You wanted to know what pressure brings the volume per atom of SrHfAl2O6 (P4/mmm) to 10.073 Å³, give or take 0.010 Å³. I ran PBE calculations in VASP to find out. I should mention that I'm limited to 0, 1.5, 3 and 6 GPa, and runs at any other setting aren't possible.

Starting at 0 GPa, I obtained 10.223 Å³. So far the value had come out too high. As pressure lowers the volume per atom, the sensible next step was 1.5 GPa, and that run gave 10.146 Å³. Going by a straight line through the two most recent runs, the target should lie near 2.9 GPa. I used the nearest available setting, 3 GPa, which gave 10.071 Å³. That falls within the tolerance, so no further runs were needed.